The band gap across crystals of space group R-3m: finding a match to a target

We have 11 crystals of space group R-3m and want one with a band gap of 5.58 eV, give or take 0.20 eV. The band gap is obtained from PBEsol0 calculations in VASP 6.6.1, for one candidate after another. We take the structures as relaxed with PBEsol, a separate method from the one behind the tabulated values. For each candidate the mean atomic mass is known in advance, as shown in the following table.

| candidate | mean atomic mass (u) |
|---|---|
| Zr3Sn3N8 | 53 |
| Pb2TeS | 144 |
| LiCoO2 | 24 |
| CuRhO2 | 50 |
| RbScO2 | 41 |
| RbLuO2 | 73 |
| ScInN2 | 47 |
| Na5BrCl4 | 34 |
| Hf3Sn3N8 | 72 |
| K5CuSb2 | 63 |
| LiCoSe2 | 56 |

Earlier results for crystals of space group R-3m show that those with a higher mean atomic mass mostly have a smaller band gap. This guides the choice of the next candidate. We calculate LiCoSe2 first and obtain 1.89 eV. Too low. The next candidate, Na5BrCl4, has a lower mean atomic mass (34 u) and gives 6.14 eV. A linear estimate based on the last two results suggests a mean atomic mass of about 37 u. We therefore calculate RbScO2, whose mean atomic mass of 41 u is the nearest remaining, and find 5.60 eV. That matches 5.58 eV within the tolerance, so this crystal is the one sought, found after three runs.